Finding the right biaxial strain in the (0001) plane for the volume per atom of TaWN2 (P-6m2)

For TaWN2 (P-6m2), we want a volume per atom of 9.98 Å³ (within 0.03 Å³) and ask which biaxial strain in the (0001) plane gives it. Calculations with r2SCAN in VASP 6.6.1 were used to find out. Our choice was restricted to the settings we could actually run, which were -3.6, -2.4, -1.2 and 0 %.

We started at 0 % and got 10.52 Å³. Our current value is too high. From physics we expect that stretching a crystal usually gives it more volume. Following that, we chose -1.2 %, and it gave 10.35 Å³. Drawing a straight line through the last two results puts the target near -3.8 %, so we ran the closest available setting, -3.6 %, and got 9.98 Å³. We stopped here, since this result is within the tolerance. In total the search took three runs.

The table that follows gives each of these runs in the order they were performed.

```json
[
  {"strain (%)": 0, "volume per atom (Å³)": 10.52},
  {"strain (%)": -1.2, "volume per atom (Å³)": 10.35},
  {"strain (%)": -3.6, "volume per atom (Å³)": 9.98}
]
```